Search over biaxial strain in the (001) plane for a chosen density of ZrTaCo4Si4 (Cmmm)

This section looks for the biaxial strain in the (001) plane that gives ZrTaCo4Si4 (Cmmm) a density of 7.931 g/cm³, within 0.020 g/cm³. All runs use r2SCAN+SOC in the unnamed code. Calculations are available only at -1.6, -0.8, 0, +0.8 and +1.6 %.

A first calculation at 0 % yields 8.020 g/cm³. A result that is too high calls for a change of setting. The change is chosen because stretching a crystal usually lowers its density. +1.6 % is taken next. It yields 7.834 g/cm³. The last two runs define a straight line. It meets the target at about +0.77 %. The next run is at +0.8 %, the nearest available setting, and gives 7.927 g/cm³. The result matches the target of 7.931 g/cm³ within the tolerance. No further run is needed.